# Finding the strain along [100] under uniaxial stress that gives Cu3AgO2 (Cmce) the wanted minimum direct gap

We look for the strain along [100] under uniaxial stress at which Cu3AgO2 (Cmce) has a minimum direct gap of 2.604 eV, within 0.005 eV, and run PBEsol0 calculations in VASP to find it. We relax the crystal structures with PBEsol before these calculations. We can run the calculations only at -2, -1, 0, +1 and +2 %.

The first run, at 0 %, gives 2.561 eV.

The value is too low. With only one run we cannot tell the direction, so a second run at +2 % follows and gives 2.606 eV.

This meets the target of 2.604 eV within the tolerance, which ends the search after two runs.

An interpolation between the runs gives about +1.91 % for exactly 2.604 eV.